Which of 14 crystals that contain platinum has a volume per atom of 12.911 Å³, within 0.200 Å³? Candidates are calculated one at a time with EAM in LAMMPS.

Below, each candidate with its mean atomic mass, which is known beforehand.

| candidate | mean atomic mass (u) |
|---|---|
| Al6NiCuPt2 (P3m1) | 67 |
| NiPt2W (P4/mmm) | 158 |
| Fe7Pd6Pt (P4/mmm) | 87 |
| AlCuPt (half-Heusler) | 95 |
| FePt3 (C2/m) | 160 |
| Fe3Co4Pt (P4/mmm) | 75 |
| FeCoPt2 (R3m) | 126 |
| AuPt4 (R-3m) | 195 |
| Fe3Co2Pt7 (P-4m2) | 138 |
| Fe3Ni2Pt (P3m1) | 80 |
| Fe4Ni3Pt (I4/mmm) | 74 |
| Fe4Ni2PdPt (Pmm2) | 80 |
| Fe3Co4Pd4Pt (Pmm2) | 85 |
| AgPt3 (Cmmm) | 173 |

For crystals that contain platinum, past results show a higher mean atomic mass usually together with a larger volume per atom. Candidates are picked accordingly. For AuPt4, the first candidate, the calculated volume per atom is 15.507 Å³. Too high. Next is FeCoPt2, which has a lower mean atomic mass (126 u), giving 13.109 Å³. This is the crystal we were looking for, so the search stops here.